### Finding a crystal with a chosen surface energy among films with (11-20) faces

Which of 11 films with (11-20) faces has a surface energy of 1.042 J/m², within 0.050 J/m²? To find out, we calculate the surface energy of one candidate after another with r2SCAN in the unnamed code.

Previous calculations have established the mean nearest-neighbour distance of each candidate. These values are collected here.

```
candidate           crystal structure    film  mean nearest-neighbour distance (Å)
AlIn4Sb3As2(11-20)                R3m   9.0 Å                               2.6622
VSi2(11-20)                    P6_222   9.8 Å                               2.4550
Hf4BiAsP2(11-20)                P-6m2   9.3 Å                               2.5611
NbSi2(11-20)                   P6_422   4.0 Å                               2.5192
HfTiCN(11-20)                     R3m   9.4 Å                               2.0867
CaSiGe(11-20)                     R3m   7.8 Å                               2.5807
InBiO3(11-20)                     R3c  11.7 Å                               2.1215
TiNiSi4(11-20)                   R-3m   5.5 Å                               2.3255
Ni4PdPt2(11-20)                   R3m   4.0 Å                               2.4499
CuAu(11-20)                   WC type   8.6 Å                               2.5518
TaSi2(11-20)                   P6_222   6.4 Å                               2.5274
```

In earlier results for films with (11-20) faces, crystals with a larger mean nearest-neighbour distance were mostly found to have a lower surface energy. This is taken into account when selecting the next candidate.

For CuAu(11-20), the first crystal calculated, the result is 1.138 J/m². That is above the target, so we choose CaSiGe(11-20), whose mean nearest-neighbour distance of 2.5807 Å is larger. It gives 1.039 J/m². This is the crystal that was looked for, so the search ends here.